Among 14 films with (10-10) faces I want to find one with a net spin moment per atom of 0.78 μB, within 0.06 μB. The net spin moment per atom is computed with PBEsol in GPAW for one candidate after another.

For each candidate the mean nearest-neighbour distance is already available from earlier calculations. I list them here.

| candidate | crystal structure | film | mean nearest-neighbour distance (Å) |
|---|---|---|---|
| Fe3Se2S(10-10) | – | 10 Å, S at the surface | 2.41 |
| Nb4V2C3(10-10) | – | 8 Å, V at the surface | 2.10 |
| CrPtSbP(10-10) | – | 7 Å, P at the surface | 2.55 |
| FePd(10-10) | NiAs type | 7.0 Å | 2.56 |
| TaV3C2(10-10) | – | 10 Å, Ta at the surface | 2.01 |
| CrPtTe4(10-10) | P-3m1 | 10.3 Å | 2.62 |
| CoSn(10-10) | P6/mmm | 6.0 Å | 2.51 |
| CrPtSbAs(10-10) | – | 7 Å, As at the surface | 2.61 |
| MnZnSe2(10-10) | P-3m1 | 6.5 Å | 2.60 |
| CrFeTe2(10-10) | P-3m1 | 3.5 Å | 2.63 |
| VPtSi(10-10) | P6_3/mmc | 14.6 Å | 2.40 |
| CoPd(10-10) | NiAs type | 6.9 Å | 2.51 |
| FeGe(10-10) | P6/mmm | 15.6 Å | 2.42 |
| FeSe(10-10) | NiAs type | 12.9 Å | 2.45 |

Earlier results for films with (10-10) faces show that those with a larger mean nearest-neighbour distance mostly have a larger net spin moment per atom. I use this to guide my choice.

The first candidate is FePd(10-10). It gives 1.65 μB. The result is too high. The next candidate should have a smaller mean nearest-neighbour distance, so I take Nb4V2C3(10-10), with 2.10 Å, and obtain 0.30 μB. Too low, then. I move to VPtSi(10-10), whose mean nearest-neighbour distance is larger at 2.40 Å, and get 0.00 μB. Contrary to what the rule of thumb suggests, VPtSi(10-10) is further from the target than before. The mean nearest-neighbour distance alone does not settle the matter, so I go on. Since the value lies below the target, I choose a crystal with a larger mean nearest-neighbour distance. This is CrPtSbP(10-10) (2.55 Å), which gives 0.79 μB. That meets the target 0.78 μB within the tolerance, so the search ends with this crystal.